Which share of Cs replaced by Rb brings the mean nearest-neighbour distance of Cs2LiInCl6 (R-3m) to 2.7675 Å, within 0.0020 Å? SevenNet-0 calculations in SevenNet give the answer. Settings are limited to 0, 25, 50, 75 and 100 %.

At 75 %, the first run gives 2.7716 Å. This is above the target. With a single run the direction is unclear, so 50 % is tried next: 2.7807 Å. Since the last step led away from the target, 100 % on the other side is tried next and gives 2.7664 Å. With this result inside the tolerance, the search is complete. Exactly 2.7675 Å would lie at about 94.7 %, interpolated between runs.

The runs described above are listed below in the order they were made.

\begin{tabular}{lr}
\hline
share replaced (\%) & mean nearest-neighbour distance (Å) \\
\hline
75 & 2.7716 \\
50 & 2.7807 \\
100 & 2.7664 \\
\hline
\end{tabular}